Calculations with PET-OMat-S in UPET serve to locate the share of Zn replaced by Mn at which Zn2CdO3 (Cm) reaches a lattice parameter b of 3.3838 Å, within 0.0020 Å. The available settings were limited to 0, 8.33, 12.5 and 25 %.

With the setting at 25 %, the first result is 3.4182 Å. With the first setting already at the limit of the range and its result too high, every remaining candidate lies on one side. Next in line is 8.33 %, with a result of 3.3953 Å. The last step went the right way but not far enough, so the next run is at 0 %, further on. It gives 3.3844 Å. This is within the tolerance, and the search ends after three runs.

For reference, each run described above appears in the following table, in order of execution.

| share replaced (%) | b (Å) |
|---|---|
| 25 | 3.4182 |
| 8.33 | 3.3953 |
| 0 | 3.3844 |